What biaxial strain in its plane gives TaWMoS6 (single layer) the film height we are after

The aim was a film height of 3.07 Å for TaWMoS6 (single layer), within 0.01 Å, by adjusting the biaxial strain in its plane. All runs were PBEsol calculations in the unnamed plane-wave code. The set-up only allows runs at -1.2, 0, +1.2 and +2.4 %, so I can't check any intermediate values.

To begin with I did a run at 0 % and got 3.12 Å. Too high, then, though from one point there's no telling which way to go. I therefore did a second run at +1.2 %, which came out at 3.09 Å. Drawing a straight line through the last two results gives about +2.0 % for the target. The closest setting I could use was +2.4 %, and there the result was 3.07 Å. That falls within the tolerance, so no further runs were needed.